Aim: find which of 10 crystals of space group Immm has a mean nearest-neighbour distance of 2.48 Å, within 0.05 Å. The mean nearest-neighbour distance is calculated with SevenNet-l3i5 in SevenNet 0.13.0, one candidate at a time.

Each candidate's mean atomic mass is already available:

| candidate | mean atomic mass (u) |
|---|---|
| GaIn3Te3Se | 109.49 |
| Mo3PbO8 | 51.92 |
| Mg5Zn2Se7 | 57.51 |
| Ti3GeO8 | 28.69 |
| ZrSi2SnO8 | 32.84 |
| Ta2NbV2C5 | 61.67 |
| ZrTi2N3 | 38.16 |
| SiGe3O8 | 31.16 |
| InSbTe3 | 123.88 |
| Zr2Hf3C5 | 77.80 |

For crystals of space group Immm, earlier results link mean atomic mass and mean nearest-neighbour distance. A higher mean atomic mass mostly comes with a larger mean nearest-neighbour distance. The choice below follows this.

1. ZrSi2SnO8 is calculated first. The mean nearest-neighbour distance is 1.86 Å.
2. The result is too low. Next is a crystal with a higher mean atomic mass: Ta2NbV2C5, with 61.67 u. It gives 2.18 Å.
3. A straight line through the last two results puts the target at a mean atomic mass of about 88.70 u. Of the candidates left, Zr2Hf3C5 comes nearest with 77.80 u, and it gives 2.33 Å.
4. Below the target. Next candidate: GaIn3Te3Se, with a higher mean atomic mass of 109.49 u. Result: 2.99 Å.

Status after four runs: no crystal found. The wanted mean atomic mass lies between 77.80 u and 109.49 u, according to the data and the search rule. No candidate left to try has a mean atomic mass in this window. The closest result came from Zr2Hf3C5 (2.33 Å).